Search for the biaxial strain in the (001) plane at which B3Sb2As (Imm2) reaches a target strain normal to the plane

For B3Sb2As (Imm2), the biaxial strain in the (001) plane is varied until the strain normal to the plane is -0.425 % within 0.080 %. All runs use LDA in CP2K. The settings open to calculation are -1.5, -0.75, +0.75 and +1.5 %, and no others.

At -0.75 % the result is 0.423 %. The current value is too high. It is known that a crystal that is stretched in a plane usually gets thinner across it. The next setting is therefore +1.5 %, giving -0.852 %. Taking the last two runs as a straight line, the target falls at about +0.75 %. The closest setting available, +0.75 %, yields -0.424 %. This meets the target within the tolerance. The search ends after three runs.